Exercise: adjusting the biaxial strain in the (001) plane to set the mean nearest-neighbour distance of TiTaN2 (P4/mmm)

We look for the biaxial strain in the (001) plane that brings the mean nearest-neighbour distance of TiTaN2 (P4/mmm) to 2.124 Å, with a tolerance of 0.001 Å, using LDA calculations in VASP. Calculations are possible at 0, +0.8, +1.6 and +2.4 %, but not at any setting in between.

A first run at 0 % yields 2.134 Å. At the extreme setting the value is too high. With no setting further out to try, the search has to continue on the opposite side, and +0.8 % is the next candidate. Its result is 2.129 Å.

A linear estimate from the last two runs puts the target at about +1.60 %. The nearest setting we can use is +1.6 %, giving 2.124 Å. This is within the tolerance, so the search stops here.